Adjusting the strain along [0001] under uniaxial stress to reach a set minimum direct gap in AlAgO2 (P6_3/mmc)

The strain along [0001] under uniaxial stress at which the minimum direct gap of AlAgO2 (P6_3/mmc) attains 3.80 eV, within 0.04 eV, was located by means of HSE06 calculations in VASP. The crystal structures used in these calculations had previously been relaxed with r2SCAN. Runs are available at 0, +1, +2 and +3 % and at no other settings.

At +2 %, the initial run gave a value of 3.71 eV. The result lies below the target. To establish the trend, a second point was calculated at 0 %, giving 4.13 eV. With the target bracketed by the runs at 0 % and +2 %, the next point was taken at +1 %, giving 3.93 eV. No setting met the tolerance. The target of 3.80 eV lies between the results for +1 % and +2 %, which are neighbouring settings, but neither result is close enough. The nearer of the two is +2 %, with 3.71 eV, and linear interpolation between them places the target at about +1.6 %.